Task: among 12 crystals of space group Pmn2_1 that contain oxygen, find one with a band gap of 1.9 eV, within 0.2 eV. Each candidate is calculated in turn with PBE in CP2K. Each candidate has a known formation energy from earlier calculations. See the table.

| candidate | formation energy (eV/atom) |
|---|---|
| SrRu2PbO6 | −1.37 |
| ScTaO4 | −3.18 |
| HfTiO4 | −3.26 |
| Ca2Zr2SO5 | −3.01 |
| TaSO | −1.66 |
| NbVO5 | −2.42 |
| NbMoO4 | −2.13 |
| TaTeO | −1.23 |
| Li3AsO4 | −1.85 |
| YTaO4 | −3.17 |
| TaSeO | −1.41 |
| Sc2SnPbO6 | −2.33 |

Earlier results for crystals of space group Pmn2_1 that contain oxygen show that a higher formation energy mostly goes with a smaller band gap. We use this to choose.

The first candidate is TaSeO. Its band gap comes out as 0.0 eV. That is too low. So a crystal with a lower formation energy is next: NbMoO4, with −2.13 eV/atom. It gives 0.0 eV. This is too low, so we need a lower formation energy. Ca2Zr2SO5 has −3.01 eV/atom. Its result is 2.7 eV. The value is too high. A higher formation energy should help, so we try NbVO5 (−2.42 eV/atom). It gives 1.7 eV. This crystal matches the target. The search ends.